### The hunt through crystals that contain magnesium for a given refractive index

One by one, 15 crystals that contain magnesium can be calculated with PBEsol in the unnamed code. The question is which of them has a refractive index of 2.109, within 0.030. Earlier calculations give the minimum direct gap of each candidate, as listed below.

| candidate | structure | minimum direct gap (eV) |
|---|---|---|
| RbMgF3 | cubic perovskite | 7.306 |
| Mg2SeS | P-4m2 | 2.706 |
| MgAs2O6 | C2/m | 2.740 |
| MgZn4S5 | Imm2 | 2.257 |
| SrMg2O3 | Immm | 3.299 |
| MgAlGaSe4 | I-4 | 2.228 |
| Mg3ZnTe4 | P-43m | 1.842 |
| Ca2MgO3 | P-3m1 | 4.374 |
| CaMg2ZnCd2Se6 | Cm | 1.453 |
| CaMg3Se4 | Cm | 2.396 |
| Mg3ZnGe2O8 | R-3m | 2.347 |
| MgZnSe2 | P-4m2 | 1.757 |
| Mg2ZnC3N6 | C2/m | 3.153 |
| Mg2C3 | Pnnm | 2.598 |
| MgZn5Se6 | Pmm2 | 1.390 |

Among crystals that contain magnesium, a larger minimum direct gap has mostly gone with a lower refractive index in earlier results, and the search uses this to pick candidates.

For MgZnSe2, the first candidate, the result is 2.441. The result is too high. Aiming lower, we pick a candidate with a larger minimum direct gap, namely SrMg2O3 with 3.299 eV, and obtain 1.894. A straight-line estimate from the last two runs calls for a minimum direct gap of around 2.693 eV. Next comes Mg2SeS, the nearest remaining candidate at 2.706 eV, which gives 2.113. This crystal meets the target, and the search stops here.